Screening of crystals of space group Pa-3 for a target value of band gap

For 9 crystals of space group Pa-3, the task is to find one whose band gap equals 5.26 eV within 0.20 eV, by calculating the band gap of single candidates in VASP with SCAN. The table below lists the volume per atom of the candidates, as determined in earlier calculations.

```
candidate,volume per atom (Å³)
AlHO2,6.67
AlAs,21.03
PdTe2,23.82
NiTe2,21.04
NiP2,13.23
PtTe2,23.65
SnO2,11.08
RuSe2,17.55
SiO2,7.29
```

Earlier results for crystals of space group Pa-3 show that those with a larger volume per atom mostly have a smaller band gap. This is used to guide the choice of candidates. Starting with SnO2, a value of 1.50 eV was obtained. Being below the target, the result points to a smaller volume per atom. For AlHO2 (volume per atom 6.67 Å³), the calculation gave 6.52 eV. A straight line through the last two results put the target at a volume per atom of about 7.78 Å³. Of the remaining candidates, SiO2 came nearest (7.29 Å³) and gave 5.34 eV. The target of 5.26 eV is thereby met within the tolerance, and this crystal is identified as the one sought.